Which of 14 crystals that contain indium has a band gap of 2.5 eV, within 0.2 eV? To find out, the band gap was calculated for one candidate after another with LAK in VASP 6.6.1. All structures had first been relaxed with PBEsol, and these relaxed structures were then used for the calculations.

The table below gives the mean atomic mass of every candidate, which was known beforehand.

| candidate | structure | mean atomic mass (u) |
|---|---|---|
| AlIn6As3P4 | R3m | 76.0 |
| ScAl3In2N6 | P31m | 36.6 |
| In2GeSnO7 | Cm | 48.5 |
| AlIn4As3N2 | C2 | 73.9 |
| InGaZnO4 | R3m | 44.8 |
| CsInCl4 | P4_2/nmc | 64.9 |
| ScInB2O6 | R-3 | 27.7 |
| Y6ScInN8 | P2/m | 50.3 |
| Al3Ga2InAs6 | P1 | 65.4 |
| InBAs2 | R3m | 68.9 |
| In4AsN3 | Cm | 72.0 |
| AlIn3SbP3 | Aem2 | 73.3 |
| ZnIn2O4 | spinel | 51.3 |
| AlIn4BAs6 | P3m1 | 78.9 |

Previous results indicate that, for crystals that contain indium, those with a higher mean atomic mass tend to have a smaller band gap. I used this to select the candidates. The calculation for ScInB2O6, the first candidate, gives 5.1 eV. The value is above the target, so the next candidate has a higher mean atomic mass. This is ZnIn2O4 (51.3 u), which gives 2.2 eV. Based on a straight line through the last two results, the mean atomic mass needed is about 48.9 u. The closest remaining candidate is In2GeSnO7 (48.5 u), giving 2.5 eV. This is within the tolerance, so this crystal is the one that was being looked for.